The aim is to find, among 10 crystals that contain bromine, a crystal whose bulk modulus comes to 38.53 GPa within 2.00 GPa. The bulk modulus of one candidate at a time is calculated with PBE+D3(BJ) in GPAW.

Earlier calculations supply the mean nearest-neighbour distance of the candidates, and the table below gathers these values.

```
candidate,mean nearest-neighbour distance (Å)
CaCdBr4 (C2/m),2.821
BiSbBr6 (C2),2.835
ZnGeBr6 (R3),2.525
TiPBr (P3m1),2.485
TiPbBr6 (R3),2.582
KBr (rock salt),3.275
CuBr (wurtzite),2.434
ZrHf2TiBr4N4 (Fmm2),2.274
MoPBr (P6_3mc),2.490
VBr2 (CdI2 type),2.622
```

Earlier results for crystals that contain bromine show that those with a larger mean nearest-neighbour distance mostly have a lower bulk modulus, and this guided the choice of candidates.

1. A first calculation, for CuBr, returns 50.88 GPa.
2. That result is too high, so the next candidate is a crystal with a larger mean nearest-neighbour distance: TiPbBr6, whose mean nearest-neighbour distance is 2.582 Å. It gives 12.87 GPa.
3. A linear estimate from the last two results suggests a mean nearest-neighbour distance of about 2.482 Å. Among the crystals not yet calculated, TiPBr is the closest, at 2.485 Å, and its result is 37.25 GPa.

This crystal is the one that was looked for, and the search stopped here.